Out of 13 crystals of space group Cm, I looked for one with a band gap of 0.667 eV, within 0.080 eV. Each candidate was calculated in turn using LDA in CP2K 2026.2. The crystal structures had already been relaxed with PBE before these calculations were done.

Below is a table of the candidates with their mean atomic mass, which is already known.

```
candidate   mean atomic mass (u)
Al3Ga5N8                      34
ScAlIn2O6                     40
AlGa7N8                       39
TiSiC2                        25
MgZn2GeO4                     36
Zn4CdGeO6                     45
GaInAs2                       84
MnZnTe2                       94
Al3GaIn2N6                    39
AlGaInN3                      42
AlGa2InO6                     38
Mg10AlIn3                     44
Ga3In3B2N8                    43
```

The choice of candidates was guided by earlier results for crystals of space group Cm, in which a higher mean atomic mass is mostly accompanied by a smaller band gap. For the first candidate, Al3Ga5N8, the band gap is 2.532 eV. As this is too high, a crystal with a higher mean atomic mass was needed, and GaInAs2, at 84 u, gives 0.000 eV. Since the result is too low, I moved to Zn4CdGeO6, whose mean atomic mass is lower at 45 u, and this gives 0.709 eV. This is within the tolerance, so this crystal is the one that was being looked for.